### Searching over pressure for a target lattice parameter a in Fe2GeP (P-6m2)

For Fe2GeP (P-6m2), we look for the pressure that gives a lattice parameter a of 3.2618 Å (within 0.0030 Å). Calculations with vdW-DF-C09 in SIESTA will tell us. The available settings are 0, 2.5, 5, 7.5 and 10 GPa. No values in between can be computed here.

First try: 2.5 GPa. This gives 3.2714 Å. We are too high at the moment. Recall that pressure usually shortens the lattice parameters. This points us to 7.5 GPa, which gives 3.2491 Å. Fit a straight line to the last two points. The target falls at roughly 4.7 GPa. So we run at 5 GPa, the nearest setting. We get 3.2563 Å. No setting reaches the target. The target of 3.2618 Å lies between the results for 2.5 GPa and 5 GPa, which are neighbours, but neither is within the tolerance. The closest is 5 GPa, with 3.2563 Å. A straight line between the two results reaches the target at about 4.1 GPa.